# Matching a target maximum zone-centre phonon frequency without LO shift within a set of crystals of space group P3m1

Calculations with SevenNet-l3i5 in SevenNet, performed for one candidate at a time, were used to find which of 10 crystals of space group P3m1 has a maximum zone-centre phonon frequency without LO shift of 335.93 cm⁻¹, within 20.00 cm⁻¹.

The bulk modulus of each candidate, known from earlier calculations, is listed in the following table.

```
candidate   bulk modulus (GPa)
Zn5HgTe6                 42.31
BaCd2BiSb                28.24
Si7GeC8                 209.29
NbCrC                   211.19
Co3Ni2Pd5               188.66
NbMoN                   217.94
MgZn2CdTe4               37.90
TiNbN2                  201.69
In3AsP2                  55.06
HfTa3C2N2               270.48
```

The choice of the next candidate was based on earlier results for crystals of space group P3m1, in which a higher bulk modulus mostly accompanies a higher maximum zone-centre phonon frequency without LO shift. Starting with Si7GeC8, we obtain a maximum zone-centre phonon frequency without LO shift of 906.83 cm⁻¹. Next, BaCd2BiSb was chosen for its lower bulk modulus of 28.24 GPa, since the previous value was too high. It yields 107.28 cm⁻¹. From the last two results, a straight line meets the target at a bulk modulus of roughly 80.02 GPa. Among those left, In3AsP2 is nearest with 55.06 GPa, and its result is 326.75 cm⁻¹. No other candidates were needed, because this crystal meets the target of 335.93 cm⁻¹ within the tolerance.